The question is at which strain along [0001] under uniaxial stress the volume per atom of Al2GaAs2P (P3m1) reaches 22.45 Å³, within 0.02 Å³. Calculations with PBE in VASP answer it. Runs are available only at the following settings: -1.5, -0.75, 0, +0.75 and +1.5 %.

The first run, at 0 %, gives 22.65 Å³. The result up to now is too high. The relevant fact is that stretching a crystal usually gives it more volume. This points toward -1.5 %. At -1.5 % the value is 22.44 Å³. This lies within the tolerance, and the search ends. By interpolation, the value of 22.45 Å³ lies at about -1.429 %.